Using the unnamed code with PBE+D3(BJ), candidates among 9 crystals that contain bromine are calculated one by one until one has a maximum zone-centre phonon frequency without LO shift of 347.1 cm⁻¹, within 30.0 cm⁻¹.

Earlier calculations give the mean nearest-neighbour distance of each candidate:

| candidate | structure | mean nearest-neighbour distance (Å) |
|---|---|---|
| LiAsBr4 | C2/m | 2.66 |
| ZnCuAsBr | R3m | 2.42 |
| ZrZnBr2O2 | P4mm | 2.39 |
| Li3AgAuBr5 | Imm2 | 2.70 |
| CaHBr | P4/nmm | 2.53 |
| Sc2H3Br3 | R32 | 2.22 |
| Hg2BrN | R3m | 2.35 |
| CaCdBr4 | P2/m | 2.82 |
| SrHgPBr | Pmm2 | 2.76 |

Guide for the choice: in earlier results for crystals that contain bromine, a larger mean nearest-neighbour distance mostly comes with a lower maximum zone-centre phonon frequency without LO shift. Run 1 is CaHBr. Result: 1022.5 cm⁻¹. The result is above target. Next comes CaCdBr4, whose mean nearest-neighbour distance is larger at 2.82 Å, and it gives 223.9 cm⁻¹. A straight line through the last two results puts the target at a mean nearest-neighbour distance of about 2.78 Å. Nearest among those left is SrHgPBr (2.76 Å), which gives 330.0 cm⁻¹. It meets the target of 347.1 cm⁻¹. This is the crystal sought.